Question: at which strain along [001] under uniaxial stress does the volume per atom of Ni5Pt (Pmmm) reach 11.671 Å³, within 0.006 Å³? Calculations with PET-OMat-S in UPET are used to find out. Calculations are limited to -3, -2, -1 and 0 %.

Run 1, at 0 %, yields 11.703 Å³.

Current value too high. As stretching a crystal usually gives it more volume, -1 % is the setting to try now. It gives 11.667 Å³.

Close enough to 11.671 Å³. Stopped after two runs.

Between the runs, the exact value of 11.671 Å³ would be hit at roughly -0.89 %.